Goal: the biaxial strain in the (010) plane that brings the mean nearest-neighbour distance of NbMo3C2N2 (Pm) to 2.169 Å, within 0.002 Å. Each run is a calculation with r2SCAN in GPAW 26.7.0. The setup allows runs at -2.4, -1.6, -0.8 and 0 %, with no settings in between or beyond these.

Starting at 0 %, the calculation gives 2.182 Å.

The value so far is too high. Since stretching a crystal usually moves its atoms apart, the next run moves to -0.8 %, which gives 2.172 Å.

The direction was right, the step too short. At -1.6 % the value is 2.163 Å.

The target of 2.169 Å sits between the results for -1.6 % and -0.8 %, two neighbouring settings, and neither result is close enough. So the search stops here without a match. The closest run is -0.8 %, which gives 2.172 Å. A straight line between the two results would cross the target at about -1.07 %.

The runs described so far are listed below in the order in which they were done.

| strain (%) | mean nearest-neighbour distance (Å) |
|---|---|
| 0 | 2.182 |
| -0.8 | 2.172 |
| -1.6 | 2.163 |